This section seeks the biaxial strain in the (001) plane that brings the minimum direct gap of Cu2B2SeS3 (C2) to 2.594 eV within 0.007 eV, using a series of HSE06 calculations in VASP 6.6.1. Prior to these calculations, all structures were relaxed with r2SCAN. The set of settings at which calculations were possible is limited to -2, -1, 0, +1 and +2 %.

At −1 %, the initial run yields 2.554 eV.
The result falls short of the target, but one run alone does not show which way to move. A second run at 0 % gives 2.595 eV.
This value meets the target of 2.594 eV within the tolerance, so no further runs are required.